Matching a target shear modulus across crystals that contain arsenic

The goal is a shear modulus of 17.91 GPa, within 0.70 GPa, among 10 crystals that contain arsenic. We calculate candidates one by one with GFN1-xTB in tblite 0.8.0. We start from the volume per atom of each candidate, which earlier calculations provide. These values appear in the table below.

| candidate | volume per atom (Å³) |
|---|---|
| Al2Ga4SbAs4P (C2) | 23.738 |
| In8As5P3 (P2) | 27.444 |
| AlGaInAs3 (Cm) | 23.546 |
| Ga3InAs4 (P3m1) | 24.356 |
| In6As3P2N (P31m) | 25.195 |
| AlB5As3N3 (Cm) | 10.388 |
| AlGa5As6 (P3m1) | 23.675 |
| Al4Ga2AsP5 (Cm) | 21.799 |
| Al4As3P (R3m) | 21.561 |
| AlGa7As6P2 (R3) | 21.405 |

Earlier results for crystals that contain arsenic suggest a rule of thumb. If the volume per atom is larger, the shear modulus is mostly lower, and this steers the search. First comes Al4As3P, with a result of 30.14 GPa. The result is too high. Next comes AlGaInAs3, whose volume per atom is larger at 23.546 Å³, and it yields 19.50 GPa. A straight line through the last two results puts the target at a volume per atom of about 23.843 Å³. Of the crystals left, Al2Ga4SbAs4P comes nearest, with 23.738 Å³. It gives 28.34 GPa. The result for Al2Ga4SbAs4P runs against the rule of thumb, so other factors besides the volume per atom play a part. Since the value is too high, we try In6As3P2N, which has a larger volume per atom (25.195 Å³). It gives 17.94 GPa. This is the crystal we look for, and no further candidates are needed.